**The thickness of a film with (001) faces at which W (bcc) reaches a chosen mean nearest-neighbour distance**

The mean nearest-neighbour distance of W (bcc) depends on the thickness of a film with (001) faces, and the task is to find the setting at which it equals 2.7113 Å within 0.0030 Å. All calculations use PBE in the unnamed plane-wave code. The calculations are possible at the settings 6.4, 11.1, 15.9 and 20.7 Å and at no others.

The search begins at 20.7 Å, where the result is 2.7198 Å.

The search began at one of the two extreme settings, and the value obtained there was too high. This leaves only the settings on a single side as options, and 15.9 Å was run next. It gave 2.7123 Å. With this result the target of 2.7113 Å is met within the tolerance, and the search ends.